The question addressed here is which biaxial strain in the (0001) plane gives In2Ni3PBr (R3m) an in-plane stress of −1.60 GPa, with a tolerance of 0.30 GPa. The answer is obtained from PBEsol calculations in CP2K. The set of admissible settings is restricted to -2, -1, +1 and +2 %.

The search begins at +1 %, where the result is 1.40 GPa. At this stage the result is too high. It is known that more stretching needs more tensile stress. The search therefore moves to −2 %, where the calculated value is −3.29 GPa.

A linear estimate based on the last two results places the target near −0.9 %. The run is made at the closest available setting, −1 %, and yields −1.55 GPa. This value agrees with the target of −1.60 GPa within the tolerance, so no further run is required.